One by one, 11 crystals that contain carbon are calculated with PBEsol in GPAW, with the goal of finding a bulk modulus of 301.5 GPa within 7.0 GPa.

Earlier calculations provide the formation energy for all of the candidates, summarised in the table that follows.

```
candidate,structure,formation energy (eV/atom)
Si3PbC4,P-43m,0.3024
TaNbCS,Imm2,-0.7543
Si3C5,P-43m,0.1725
Y6AlGaC2,Fm-3m,-0.4931
Ti2TaNbC4,P4/mmm,-0.8292
Hf3TaC4,Pm-3m,-0.9331
SiGe3C2,P6_3/mmc,0.8247
Ge3C5,P-43m,0.6794
ZrVC2,P4/mmm,-0.5095
TiSiC2,P-4m2,-0.0174
KAgMo2C2,P-6m2,0.5246
```

Within crystals that contain carbon, earlier results link a higher formation energy to a lower bulk modulus in most cases, which offers a guide for the search. A first calculation on SiGe3C2 yields 109.3 GPa. As the value is too low, the next candidate should have a lower formation energy. For Ti2TaNbC4, with -0.8292 eV/atom, the calculation gives 303.4 GPa. The search thus ends with this crystal, which matches the target of 301.5 GPa within the tolerance. In total it took two runs.